### Search over thickness of a film with (100) faces for a target density of states near the Fermi level in LaAl3Cu (I4mm)

Task: find the thickness of a film with (100) faces at which the density of states near the Fermi level of LaAl3Cu (I4mm) reaches 0.631 states/eV per atom, within 0.009 states/eV per atom. Calculations use PBEsol in Quantum ESPRESSO. No settings other than 4.3, 6.4, 8.5 and 10.6 Å can be run.

A first run at 6.4 Å gives a value of 0.666 states/eV per atom. Since the value is too high and one run does not show the trend, the next run is at 4.3 Å. Result: 0.694 states/eV per atom.

Wrong direction. Going back past the earlier setting to 8.5 Å gives 0.630 states/eV per atom. That meets the target of 0.631 states/eV per atom within the set tolerance, so no further runs are needed.

All runs from this section are given below in order of execution.

| thickness (Å) | DOS within 0.2 eV of the Fermi level (states/eV per atom) |
|---|---|
| 6.4 | 0.666 |
| 4.3 | 0.694 |
| 8.5 | 0.630 |